For HfTi3C2N2 (Pmmm), we look for the biaxial strain in the (001) plane giving a strain normal to the plane of 0.294 %, accepting results within 0.060 %. The calculations use PBEsol in VASP. Calculations can be carried out only at -1, -0.5, +0.5 and +1 %, so any answer is restricted to these settings.

The search begins with a run at +1 %. The result is −0.563 %. Because a crystal that is stretched in a plane usually gets thinner across it and the current value is too low, the workflow selects +0.5 % as the next setting. It returns −0.285 %.

A linear estimate from the last two results puts the target at roughly −0.54 %, so the next run is at −0.5 %. It gives 0.291 %. The result is close enough to 0.294 %, and the search stops here after three runs.

All runs from this workflow are summarised in the following table, in order of execution.

\begin{tabular}{lr}
\hline
strain (\%) & normal strain (\%) \\
\hline
1 & -0.563 \\
0.5 & -0.285 \\
-0.5 & 0.291 \\
\hline
\end{tabular}